# Searching crystals of space group R-3m for a given maximum zone-centre phonon frequency without LO shift

Among 11 crystals of space group R-3m, we seek a maximum zone-centre phonon frequency without LO shift of 243 cm⁻¹, within 20 cm⁻¹. Each trial is one PBE calculation in VASP. Below, volume per atom for each candidate, taken from earlier calculations.

```
candidate  volume per atom (Å³)
YAlN2                    11.573
Cs2IF                    41.859
SnP3                     21.634
Ti2O3                    23.524
RbNaF2                   17.903
MgAl                     19.522
Li7Cu2N3                 10.935
TlBiS2                   27.838
Ge2SeS                   21.361
NaInF4                   13.398
TaVO4                     9.982
```

Earlier results for crystals of space group R-3m show volume per atom and maximum zone-centre phonon frequency without LO shift mostly moving in opposite directions: a larger volume per atom, a lower maximum zone-centre phonon frequency without LO shift. The next candidate is chosen accordingly.

1. We start with YAlN2: 609 cm⁻¹.
2. Too high, so the next pick has a larger volume per atom: Ti2O3, 23.524 Å³, giving 871 cm⁻¹.
3. The result for Ti2O3 moved away from the target, against the rule of thumb, so volume per atom is not all that counts. The search goes on. To bring the value down, we choose a larger volume per atom. Cs2IF has 41.859 Å³ and gives 128 cm⁻¹.
4. This is too low, so a crystal with a smaller volume per atom comes next: TlBiS2, with a volume per atom of 27.838 Å³. It gives 232 cm⁻¹.

This crystal meets the tolerance and ends the search.